Here is the question. At which pressure does the density of Ta3NbRu4 (I4/mmm) reach 13.433 g/cm³, within 0.040 g/cm³? We answer it with PBE calculations in VASP. There are runs at 0, 4, 8, 12 and 16 GPa. Those are the only settings we can use.

At 8 GPa, the first run gives 13.877 g/cm³.

The value came out too high. What we know is that pressure raises the density. So 4 GPa is the sensible next step. It gives 13.671 g/cm³.

The last two runs define a straight line. That line reaches the target around -0.6 GPa. So we go to 0 GPa, which gives 13.453 g/cm³.

This is close enough to 13.433 g/cm³. We are done, after three runs.